The aim is to find the biaxial strain in the (0001) plane at which the volume per atom of ScAl2Ga3N6 (P31m) equals 11.86 Å³ to within 0.01 Å³. Calculations were performed with PET-OMat-S in UPET 0.3.1. Within this data set, the setting takes the values -0.5, 0, +0.5 and +1 % only.

At 0 %, the first calculation yields 11.78 Å³. The result is too low. The side of the next step is fixed by the fact that stretching a crystal usually gives it more volume, and the run at +1 % gave 11.94 Å³. A straight line through the last two runs reaches the target at about +0.50 %. The nearest available setting is +0.5 %, which gives 11.86 Å³. With this result inside the tolerance, the search is complete. It required three runs.